The biaxial strain in the (010) plane is varied until the minimum direct gap of Y2HfTiO7 (Cm) equals 4.462 eV to within 0.010 eV. Each run is a calculation with LDA+U in SIESTA. All calculations were performed on structures that had been relaxed beforehand with PBE. Calculations are available only at the following settings: -3, -2, -1 and 0 %.

The first run, at −3 %, gives 4.358 eV. At the extreme setting used first, the computed value is too low. The remaining settings lie on a single side, and −2 % is taken next. It gives 4.433 eV. The last step went in the right direction but not far enough, so the next run is made further on, at −1 %. It gives 4.492 eV. The workflow reports no setting within the tolerance. The target of 4.462 eV falls between the results for the adjacent settings −2 % and −1 %. The smaller deviation occurs at −2 %, which gives 4.433 eV, and a straight-line interpolation between the two results reaches the target at about −1.5 %.